The goal is a band gap of 0.812 eV, within 0.080 eV. We test 10 crystals of two elements one by one, using PBE+D4 in CP2K.

The known mean atomic masses of the candidates are as follows.

```
candidate          mean atomic mass (u)
NaCl (rock salt)                     29
ZnHg3 (Fm-3m)                       167
Bi2O3 (P-3m1)                        93
LaAs (rock salt)                    107
Se2S (C2)                            63
ZnS (zinc blende)                    49
TeSe (P4/mmm)                       103
InBi (Pmmn)                         162
CsAu (CsCl type)                    165
CdSe5 (Pmn2_1)                       85
```

In earlier results for crystals of two elements, a smaller band gap mostly comes with a higher mean atomic mass. Candidates are chosen with this in mind.

1. First, NaCl: the band gap is 4.976 eV.
2. Too high, so a crystal with a higher mean atomic mass is tried: InBi, at 162 u, which gives 0.000 eV.
3. Since the value is too low, we try TeSe. Its mean atomic mass of 103 u is lower. The result is 0.000 eV.
4. Below the target, the search moves to a lower mean atomic mass and takes CdSe5 (85 u). This gives 0.330 eV.
5. The last two results suggest, by a linear estimate, a mean atomic mass of about 59 u. Se2S is closest among those left, at 63 u. It yields 0.834 eV.

The tolerance is met. The search is complete after five runs.